Using MACE 0.3.16 with MACE-MPA-0, we determine the biaxial strain in the (0001) plane at which the volume per atom of Li2NbBiO6 (R3) comes to 12.76 Å³, allowing a tolerance of 0.04 Å³. Runs are limited to 0, +1.2, +2.4 and +3.6 %, and no intermediate settings are available.

Starting at 0 %, we obtain 12.48 Å³.

So far the value is too low. It is known that stretching a crystal usually gives it more volume. The search therefore moves to +1.2 %, which gives 12.74 Å³. This agrees with the target of 12.76 Å³ within the tolerance, and the search ends after two runs.